In this part we want to find the pressure at which the isotopically pure lattice thermal conductivity at 300 K of La2SO2 (P-3m1) reaches 13.9 W/(m K), within 0.5 W/(m K). To answer this we ran calculations with PBEsol in Quantum ESPRESSO 7.5. Our choice was restricted to the settings we could actually run, which were 0, 2, 4, 6 and 8 GPa.

At 0 GPa, the result is 11.4 W/(m K). The value from the first run, at the extreme setting, was too low. With only one direction left to go, we moved on to 4 GPa. This run gave 16.1 W/(m K). Drawing a straight line through the last two results puts the target near 2.1 GPa, so we ran the closest available setting, 2 GPa, and got 13.6 W/(m K). We stopped here, since this result is within the tolerance. In total the search took three runs.

For reference, the following table collects every run described above in the order they were done.

| pressure (GPa) | lattice thermal conductivity at 300 K, single isotopes (W/(m K)) |
|---|---|
| 0 | 11.4 |
| 4 | 16.1 |
| 2 | 13.6 |